The elastic constant C12 of crystals that contain scandium: a screening

Calculations with MACE-MPA-0 in MACE, one candidate at a time, should find which of 12 crystals that contain scandium has an elastic constant C12 of 125 GPa within 5 GPa. Earlier calculations give the mean nearest-neighbour distance of each candidate, as the following table lists.

```
candidate             mean nearest-neighbour distance (Å)
ScFeBi2O6 (R-3)                                    2.1479
ScAlBN3 (P3m1)                                     1.7716
Sc2AlGaO6 (P-6m2)                                  1.9564
ScGaAg2S4 (I-42m)                                  2.4005
YScAl2O6 (R3)                                      1.9492
Sc2TiInO6 (R3)                                     2.0581
ScIn2N3 (P-3m1)                                    2.3077
ScInO3 (R-3c)                                      2.0802
ScS (rock salt)                                    2.6019
ScZr3Al12 (P4mm)                                   2.8342
Sc2CdSnO6 (P-6m2)                                  2.0708
Sc2Al4FeGe2 (I4/mmm)                               2.5688
```

To choose among the candidates, the search uses what earlier results show for crystals that contain scandium, namely that a larger mean nearest-neighbour distance mostly comes with a lower elastic constant C12. We begin with Sc2Al4FeGe2 and obtain 66 GPa. Since the value is too low, we choose ScIn2N3, with a smaller mean nearest-neighbour distance of 2.3077 Å. The calculation gives 107 GPa. Joining the last two results by a straight line, we expect the target at a mean nearest-neighbour distance of about 2.1931 Å. ScFeBi2O6, at 2.1479 Å, lies nearest and gives 108 GPa. Too low, so we pick a crystal with a smaller mean nearest-neighbour distance, namely Sc2TiInO6 at 2.0581 Å. It yields 127 GPa. So the search ends here, with the crystal it looks for.